A search was made for the biaxial strain in the (0001) plane that brought the band gap of WSeS (P3m1) to 0.52 eV, within 0.01 eV, using calculations with PBE+D3(BJ) in VASP. No settings other than 0, +0.8, +1.6 and +2.4 % could be used for the runs.

Starting at 0 %, the calculation gave a value of 0.67 eV. Because the opening run sat at an extreme of the range and its result exceeded the target, the search continued from the one side left open. Setting +0.8 % was tried next and yielded 0.66 eV. Although the previous step moved towards the target, it fell short, and a run at +1.6 % followed. The result was 0.52 eV. The value was within the tolerance, so the search concluded after three runs.

The following table records every run in the sequence in which it was carried out.

\begin{tabular}{lr}
\hline
strain (\%) & band gap (eV) \\
\hline
0 & 0.67 \\
0.8 & 0.66 \\
1.6 & 0.52 \\
\hline
\end{tabular}